A target minimum optical phonon frequency among crystals of space group P2_1/m

Using PBE in VASP, we calculate the minimum optical phonon frequency of 8 crystals of space group P2_1/m one after the other until one of them comes within 2.0 cm⁻¹ of 68.4 cm⁻¹. The candidates and their volume per atom, as known from earlier calculations, are these:

| candidate | volume per atom (Å³) |
|---|---|
| BaTeCNCl | 28.5 |
| ZnAl2Ni | 14.4 |
| Li4H3IO3 | 13.8 |
| Li4H3ClO3 | 11.4 |
| ZrHfS4 | 20.4 |
| BaCSNCl | 24.3 |
| ZrHfSe4 | 23.6 |
| Li4H3BrO3 | 12.4 |

In crystals of space group P2_1/m, as earlier results show, the minimum optical phonon frequency mostly decreases as the volume per atom becomes larger. This served as our guide in the search.

The first candidate is BaTeCNCl, and its minimum optical phonon frequency comes out as 36.1 cm⁻¹.

The result is below the target. We therefore pick ZrHfS4, whose volume per atom is smaller at 20.4 Å³, and obtain 58.3 cm⁻¹.

The last result falls short, so we go to ZnAl2Ni, where the volume per atom is smaller (14.4 Å³). The calculation gives 82.7 cm⁻¹.

It is worth recording how this search ended. The runs completed so far, read alongside the search rule, indicate that the crystal we are looking for should have a volume per atom between 14.4 Å³ and 20.4 Å³. None of the remaining candidates lies in that window, so the search closes without a result. Of the crystals computed, ZrHfS4 came closest, with 58.3 cm⁻¹.